The task is to find the biaxial strain in the (100) plane at which BiO2 (C2/c) has a minimum direct gap of 1.52 eV, allowing a deviation of 0.01 eV. To do so, we perform calculations with r2SCAN in VASP. The available settings are limited to -3, -1.5, 0, +1.5 and +3 %, and the answer must be sought among these.

At 0 %, the calculated value is 1.67 eV. The value is above the target, but one run alone does not show which way to move. A second run at +1.5 % yields 1.63 eV.

The direction was correct, but the target has not yet been reached. Continuing to +3 %, we obtain 1.52 eV. Since this value is close enough to the target of 1.52 eV, the search is complete. It took three runs.